A density of 8.93 g/cm³, within 0.20 g/cm³, is to be found among 11 crystals that contain lithium. Calculations with MACE-MPA-0 in MACE are carried out for one candidate at a time.

The table below lists the known mean atomic mass of each candidate.

| candidate | mean atomic mass (u) |
|---|---|
| Li2TaNbO6 (Amm2) | 38 |
| LiAu (CsCl type) | 102 |
| LiIn (CsCl type) | 61 |
| Li4NbO4 (I4/m) | 21 |
| LiMgGa2 (P2/m) | 43 |
| Li4Mg2SiGeO8 (Pm) | 19 |
| Li2CeYSe4 (C2/m) | 70 |
| LiAuGe (P6_3/mmc) | 92 |
| Sr2LiReO6 (Fm-3m) | 46 |
| LiCuO2 (P3m1) | 26 |
| Li3Mg2 (C2/m) | 14 |

The choice is guided by a trend seen in earlier results for crystals that contain lithium: among them, a higher mean atomic mass mostly goes with a higher density.

The first candidate is Sr2LiReO6, for which a density of 6.17 g/cm³ is obtained. This result is too low, so a crystal with a higher mean atomic mass is taken next: Li2CeYSe4, with a mean atomic mass of 70 u. It gives 4.76 g/cm³. The result obtained for Li2CeYSe4 does not follow the expected trend and moves away from the target. Hence the mean atomic mass is not all that counts, and additional candidates are calculated. Since the value falls short of the target, a candidate with a higher mean atomic mass is chosen, namely LiAu (102 u). The calculation yields 11.00 g/cm³. If the last two results are joined by a straight line, the target corresponds to a mean atomic mass of about 91 u. Among the remaining crystals, LiAuGe, at 92 u, lies nearest. It yields 9.00 g/cm³. This crystal meets the target of 8.93 g/cm³ within the tolerance and is thus the one that was sought. The search required four runs.